## Search for the strain along [11-20] under uniaxial stress at which Al2O3 (R-3c) reaches a given volume per atom

At which strain along [11-20] under uniaxial stress does the volume per atom of Al2O3 (R-3c) reach 8.52 Å³, within 0.01 Å³? Calculations with r2SCAN in VASP answer this. Only the settings -0.8, 0, +0.8 and +1.6 % are available for runs.

At 0 %, the first calculation gives 8.48 Å³.

The current value is too low. Since stretching a crystal usually gives it more volume, the next run uses +1.6 %, which gives 8.55 Å³.

The last two runs give a linear estimate of about +0.91 %, so the next run is at +0.8 %, the nearest available setting. It gives 8.52 Å³.

With this result inside the tolerance, the search for 8.52 Å³ is complete.